### Going through films with (001) faces that contain oxygen to match an electron affinity

We're looking through 11 films with (001) faces that contain oxygen for an electron affinity of 4.16 eV, with a tolerance of 0.10 eV. The electron affinity of each candidate is calculated with LDA in CP2K as we go. One thing to keep in mind is that the structures were relaxed beforehand with a different method, PBE.

Here is the band gap for every candidate, taken from earlier calculations:

| candidate | crystal structure | film | band gap (eV) |
|---|---|---|---|
| MgTi2O5(001) | Cmcm | 15.2 Å | 2.026 |
| KIO4(001) | I4_1/a | 9.7 Å | 2.634 |
| ScAlO3(001) | C2/m | 6.4 Å | 3.741 |
| MgTiO3(001) | C2/m | 5.9 Å | 3.348 |
| PbSeO3(001) | P2_1/m | 6.4 Å | 3.567 |
| GaInO3(001) | C2/m | 17.9 Å | 0.353 |
| La2SO6(001) | C2/c | 4.0 Å | 4.257 |
| MgZnO2(001) | I4_1/amd | 8.6 Å | 1.174 |
| ScGaO3(001) | C2/m | 11.7 Å | 2.306 |
| Al2O3(001) | C2/m | 16.5 Å | 2.646 |
| Mg2ZnO3(001) | Immm | 9.1 Å | 1.121 |

We can lean on earlier results here. For films with (001) faces that contain oxygen, a larger band gap mostly comes with a smaller electron affinity.

Starting with KIO4(001), we get an electron affinity of 5.25 eV. The result exceeds the target, and the search turns to a larger band gap. The choice is ScAlO3(001), at 3.741 eV, which yields 2.92 eV. A linear estimate from the last two results suggests a band gap of roughly 3.152 eV. The nearest remaining candidate is MgTiO3(001), with 3.348 eV, and it gives 3.63 eV. If the change between the last two results were linear, the target would sit at a band gap of about 3.055 eV. Among those left, Al2O3(001) is closest at 2.646 eV. It gives 4.22 eV. Here we have it: this crystal is the one we wanted.